Question: at which pressure does the maximum zone-centre phonon frequency without LO shift of MgGeN2 (P3m1) reach 833.79 cm⁻¹, within 2.00 cm⁻¹? Calculations with PBEsol in VASP are used to find out. Runs can be done only at 0, 2, 4, 6 and 8 GPa.

Run 1, at 0 GPa, yields 816.73 cm⁻¹. Too low on the first run, which already used an extreme setting. The remaining choices all lie on one side. Trying 4 GPa: 834.81 cm⁻¹. Target reached, and the search ends after two runs.